### Search among crystals that contain tellurium for a target formation energy

Which of 12 crystals that contain tellurium has a formation energy of -0.195 eV/atom, within 0.030 eV/atom? The formation energy is calculated with PBE+D3(BJ) in GPAW 26.7.0, one candidate at a time. Earlier calculations give the volume per atom of each candidate:

| candidate | structure | volume per atom (Å³) |
|---|---|---|
| Sb4Te3S3 | P2/m | 27.32 |
| Bi2Sb4Te6Se3 | C2/m | 30.21 |
| ZnCdTeSe | Pmm2 | 28.11 |
| Ge2P2Te | P-3m1 | 22.60 |
| VMoTeSeS2 | P3m1 | 18.92 |
| SbAs3Te3Se3 | Pm | 25.70 |
| Nb2W2Te3Se5 | Pm | 22.06 |
| TiPtTe4 | C2/m | 25.35 |
| Ti3TaTe8 | P-3m1 | 25.01 |
| NbMoTe2Se2 | P-6m2 | 22.31 |
| BaAgTeF | P4/nmm | 24.46 |
| AlGa3Te2Se2 | Cm | 27.15 |

The search is guided by earlier results for crystals that contain tellurium, in which a larger volume per atom mostly came with a higher formation energy.

First, NbMoTe2Se2 is calculated. Result: -0.503 eV/atom.

Below target, so the next candidate is BaAgTeF, with a larger volume per atom of 24.46 Å³. It gives -1.978 eV/atom.

BaAgTeF moved the value away from the target. The volume per atom is therefore not the only factor, and the search continues. Since the value is below the target, the search moves to a larger volume per atom. Bi2Sb4Te6Se3, at 30.21 Å³, yields -0.224 eV/atom.

The search ends with this crystal.